Search over 10 sheets that contain molybdenum for an electron affinity of 4.70 eV, to within 0.07 eV. Calculations: r2SCAN in VASP 6.6.1, one crystal at a time. Mean nearest-neighbour distance for each candidate, from earlier calculations:

| candidate | mean nearest-neighbour distance (Å) |
|---|---|
| WMoTe3S | 2.5645 |
| W2MoTe2Se2S2 | 2.5010 |
| Nb2WMoSe8 | 2.5502 |
| ReMoS4 | 2.3850 |
| CdMoTeO6 | 1.8638 |
| WMoSeS3 | 2.4244 |
| CuMoTeO6 | 1.8493 |
| Mo2TeSe3 | 2.5629 |
| W2MoSe2S4 | 2.4313 |
| Mo2TeSe2S | 2.4994 |

Past results for sheets that contain molybdenum: where the mean nearest-neighbour distance is larger, the electron affinity is mostly smaller. Choosing candidates on that basis.

Began with ReMoS4 and got 4.43 eV. Since the last result is too low, tried CdMoTeO6 (a smaller mean nearest-neighbour distance, 1.8638 Å) and got 4.74 eV. This is the crystal sought (target 4.70 eV). Search stopped after two runs.